Goal: a lattice parameter a of 4.02 Å for Cu7Ag (P-6m2), within 0.01 Å, by choice of pressure. The runs are done with r2SCAN in VASP. The choice of settings is limited to 0, 3, 6, 9 and 12 GPa.

At 0 GPa, the first calculation yields 4.12 Å. So far the result is too high. We know that pressure usually shortens the lattice parameters. This points to 3 GPa as the next setting, which gives 4.09 Å. A straight line through the last two runs reaches the target at about 10.0 GPa. The nearest available setting is 9 GPa, which gives 4.04 Å. The last two runs define a line that meets the target near 11.4 GPa. Running at 12 GPa, the nearest setting, gives 4.02 Å. The result lies within the tolerance, and the target of 4.02 Å is met after four runs.